I want the biaxial strain in the (001) plane that brings the strain normal to the plane of Sr3Zr3In2N2 (P-4m2) to 1.61 %, within 0.10 %, and I find it through PBEsol calculations in Quantum ESPRESSO. Calculations can be run at -2.4, -1.2, +1.2 and +2.4 %, but not at values in between or beyond these.

My first run is at +2.4 % and gives -1.27 %. At this point the result was too low. It is known that a crystal that is stretched in a plane usually gets thinner across it, so the next run used +1.2 % and gave -0.66 %. A straight line through the last two runs reaches the target at about -3.3 %. The nearest available setting is -2.4 %, which gives 1.57 %. This result is close enough to the target of 1.61 %, and I end the search after three runs.